The biaxial strain in the (0001) plane is sought at which the minimum optical phonon frequency of ScInN2 (R-3m) reaches 134.74 cm⁻¹, within 0.50 cm⁻¹. This is answered by calculations with PBEsol in VASP. Only the settings -0.75, 0, +0.75 and +1.5 % are available for runs.

The first run is made at 0 %. It gives 133.31 cm⁻¹.
The value is too low. Which way to go cannot be told from one run. A second run at +0.75 % gives 130.56 cm⁻¹.
The last step went the wrong way. So the next run is made on the other side, at -0.75 %. It gives 135.95 cm⁻¹.
Between -0.75 % and 0 %, no further settings are available. The target of 134.74 cm⁻¹ falls between their results, but neither is within the tolerance. The closer value, 135.95 cm⁻¹, is given by -0.75 %. By a straight line between the two results, the target would be reached at about -0.41 %.